# Biaxial strain in the (0001) plane needed for a given Fermi velocity in CuAu2 (P-3m1)

CuAu2 (P-3m1): the biaxial strain in the (0001) plane that gives a Fermi velocity of 11.21 ×10⁵ m/s within 0.01 ×10⁵ m/s is sought. Each run uses PBE in Quantum ESPRESSO 7.5. Only -0.75, 0, +0.75 and +1.5 % are open for calculation.

The first calculation, at 0 %, returns 11.31 ×10⁵ m/s. The value is above target. To find the direction, a second run at +1.5 % gives 11.21 ×10⁵ m/s. Close enough to the target of 11.21 ×10⁵ m/s. Search finished.